Using MACE-MPA-0 in MACE 0.3.16, we look for the strain along [001] under uniaxial stress at which Si (diamond) has a transverse strain of 0.26 %, give or take 0.06 %. Calculations are available only at the following settings: -1.6, -0.8, +0.8 and +1.6 %.

The first run, at +1.6 %, gives -0.55 %.
The next run uses +0.8 %. It was chosen because the value so far is too low and because a crystal that is stretched in one direction usually shrinks across it. The result is -0.27 %.
A straight line through the last two runs reaches the target at about -0.71 %. The nearest setting available is -0.8 %, which gives 0.27 %.
With that, the target is reached within the tolerance and the workflow stops.

The following table gives each run from the steps above, in the order in which they were made.

\begin{tabular}{lr}
\hline
strain (\%) & transverse strain (\%) \\
\hline
1.6 & -0.55 \\
0.8 & -0.27 \\
-0.8 & 0.27 \\
\hline
\end{tabular}